## Search over the pressure for a specified Poisson's ratio in BPO4 (I-4)

At what pressure does the Poisson's ratio of BPO4 (I-4) reach 0.1340, to within 0.0100? This is answered with a series of PBEsol calculations in Quantum ESPRESSO. The permitted settings are fixed at 0, 4, 8 and 16 GPa, and no other values can be requested.

A first calculation at 0 GPa returns 0.1104. With the first run at the limit of the range giving too low a value, the remaining settings all lie on one side of it. Of these, 8 GPa is taken next. The result is 0.1946. Drawing a straight line through the two most recent points suggests about 2.2 GPa. The closest setting that can be used is 4 GPa, yielding 0.1596. The search ends without a match. Settings 0 GPa and 4 GPa are adjacent and bracket 0.1340, yet both results fall outside the tolerance. Of the two, 0 GPa comes closest with 0.1104, and linear interpolation places the target at roughly 1.9 GPa.

Each run discussed in this section appears in the table below, listed in the order in which it was made.

```
pressure (GPa)  Poisson's ratio
0                        0.1104
8                        0.1946
4                        0.1596
```